This section describes a search among 12 crystals that contain germanium for a minimum direct gap of 1.78 eV, with a tolerance of 0.10 eV. Calculations are performed with r2SCAN+D3(BJ) in GPAW, one candidate at a time. Below, each candidate is listed with its volume per atom from earlier calculations.

| candidate | structure | volume per atom (Å³) |
|---|---|---|
| GeS2 | P3_121 | 22.60 |
| GeSnSe2S2 | C2/m | 23.21 |
| ZrGeTe4 | Cmc2_1 | 29.63 |
| GeSn2Se6 | P-31m | 25.17 |
| CsGeI2Br | P4/mmm | 38.82 |
| MgGeN2 | P3m1 | 11.83 |
| Cs2GeF6 | Fm-3m | 19.74 |
| GePbBr6 | P312 | 34.80 |
| GeSn3Se8 | P-3m1 | 25.33 |
| MgGeO3 | P4mm | 11.11 |
| GeAsSe | Pnna | 25.55 |
| Ge2CO2 | I-4m2 | 11.76 |

In earlier results for crystals that contain germanium, the minimum direct gap is mostly smaller when the volume per atom is larger. The selection of candidates is based on this. For MgGeN2, the first candidate, the calculated minimum direct gap is 0.65 eV. This result is below the target, so a crystal with a smaller volume per atom is taken next: MgGeO3, whose volume per atom is 11.11 Å³. It gives 3.29 eV. A larger volume per atom is sought in the next candidate because the last result lies above the target. This leads to Ge2CO2, with 11.76 Å³, which gives 1.98 eV. The search was concluded without a match after three runs. Based on the results obtained and the rule used to guide the search, the sought crystal is expected to have a volume per atom between 11.76 Å³ and 11.83 Å³, but none of the untried candidates falls within this range. The closest result was obtained for Ge2CO2, with 1.98 eV.